Here is a search problem. For Ti4Mo4C5 (Cm), at which biaxial strain in the (010) plane does the mean nearest-neighbour distance come to 2.093 Å within 0.001 Å? The runs use PET-OMAD-S in UPET 0.3.1. The available settings are limited to -1, 0, +1 and +2 %.

As a starting point we take 0 %, which gives 2.084 Å.
The value so far is too low. Since stretching a crystal usually moves its atoms apart, the next setting should be +2 %. It gives 2.093 Å.
The result falls within the tolerance, so the search is finished after two runs.